**Screening crystals of 5 elements for a target bulk modulus**

We search 12 crystals of 5 elements for a bulk modulus of 113.6 GPa, allowing 4.0 GPa. The candidates are calculated one after another with SevenNet-l3i5, using SevenNet.

From earlier calculations we know the volume per atom of each candidate. These values are collected below.

```
candidate             volume per atom (Å³)
ScHfTiCuO6 (R3)                     11.764
MgZnCdS2O (Cmc2_1)                  19.078
ScGaSiGeO7 (P1)                     11.667
MgGa3InCdO8 (R3m)                   12.017
MnFeCo2Ni2Pd2 (Pmmm)                12.411
HfTiInCuO6 (R3)                     12.177
BaSrTiNbO6 (F-43m)                  13.364
MgZnSiGeP4 (I-4)                    20.984
LaScTiAlO6 (R3)                     11.655
AlGa2In2As2P3 (Cm)                  24.012
AlGa2InSb3As (Cm)                   29.785
LaLuYScO6 (R3)                      16.051
```

For crystals of 5 elements, earlier results show that volume per atom and bulk modulus mostly move in opposite directions: a larger volume per atom usually means a lower bulk modulus. The choice follows from this.

First, LaScTiAlO6 is calculated. The result is 160.4 GPa. To bring the value down, we pick a crystal whose volume per atom is larger: MgZnCdS2O, at 19.078 Å³. The result is 64.1 GPa. A linear estimate based on the last two results points to a volume per atom of about 15.262 Å³. We take LaLuYScO6, whose volume per atom of 16.051 Å³ is closest among those left, and get 113.6 GPa. This is the crystal we were looking for, so the search ends here.